**Finding the pressure that gives MgBe2N2 (P-3m1) the wanted minimum direct gap**

For MgBe2N2 (P-3m1), I look for the pressure that brings the minimum direct gap to 5.29 eV, with a tolerance of 0.01 eV. Each run is a PBEsol calculation in VASP. For this question, I am limited to 0, 1.5, 3 and 4.5 GPa.

I start with a run at 0 GPa and obtain 5.04 eV. My first run used a setting at the end of the range, and its value came out too low. Only settings on one side remain, so I try 3 GPa next, which gives 5.21 eV. From the last two runs, a straight line suggests about 4.4 GPa. I take 4.5 GPa, the nearest available setting, which gives 5.30 eV. That is close enough to the target of 5.29 eV, and I stop after three runs.